Which value of the uniaxial strain along z gives ZnGeP2 (chalcopyrite) the required pressure

The task: find the uniaxial strain along z at which ZnGeP2 (chalcopyrite) has a pressure of -2.01 GPa, give or take 0.08 GPa. Each trial is a PBE calculation run in the unnamed code. Keep in mind that results can be obtained for +0.75, +1.5, +2.25 and +3 % only, so those are the settings we can check.

Our first try is at +1.5 %, and it comes out at -1.07 GPa. The current value is too high, and stretching a crystal lowers the pressure in it. Both together point to +2.25 % as the next setting. Running it gives -1.58 GPa. Using a linear estimate through the last two points gives about +2.88 %. The nearest setting is +3 %, and there the value is -2.06 GPa. That is within the tolerance of the target, so no further runs are needed.